Goal: a Debye temperature of 303 K (within 4 K) for GaSb (zinc blende), to be reached by adjusting the share of Sb replaced by As. All runs used PET-MAD-S 1.6 in UPET 0.3.1. Runs were possible only at 0, 25, 50, 75 and 100 %.

The first run, at 0 %, gave 246 K. The first run had used a setting at one end of the range, and its result was too low. Only settings on one side were left, so 50 % came next. It gave 284 K. Fitting a straight line to the last two runs gave about 75 %. The closest setting on hand, 75 %, was run next and gave 304 K. That met the target within the tolerance. The search was closed after three runs.